Among 14 crystals of three elements, the aim was to find one with an effective electron mass of 0.15 mₑ within 0.03 mₑ. The effective electron mass was calculated for one candidate at a time with SCAN in VASP 6.6.1. Prior to these calculations, the structures were relaxed with r2SCAN. Values of the minimum direct gap from earlier calculations are given for all candidates in the table that follows.

```
candidate	structure	minimum direct gap (eV)
ZrHf3O8	P-4m2	4.934
ZnGa2S4	I-4	2.865
HfGeO4	R-3m	4.997
Sc4Al3N7	R3m	1.780
Al4As3P	Pmm2	1.726
Zn2HgS3	P3m1	0.637
SiGeO4	Pmma	4.714
Zn2SeS	Cm	2.141
Ca4Nb2O9	P-3m1	3.536
SnSiO4	Ima2	3.065
La3YO6	Pm	4.395
HfSn3O8	Cmmm	1.599
Mg2PbS3	P-3m1	2.422
K2SeBr6	Fm-3m	2.247
```

Among crystals of three elements, earlier results showed that the effective electron mass was mostly larger where the minimum direct gap was larger, and candidates were chosen accordingly.

A first calculation for Al4As3P yielded an effective electron mass of 0.31 mₑ. The result was too high, so a crystal with a smaller minimum direct gap was chosen next: Zn2HgS3, with a minimum direct gap of 0.637 eV. It gave 0.14 mₑ. This crystal met the requirement, and the search ended after two runs.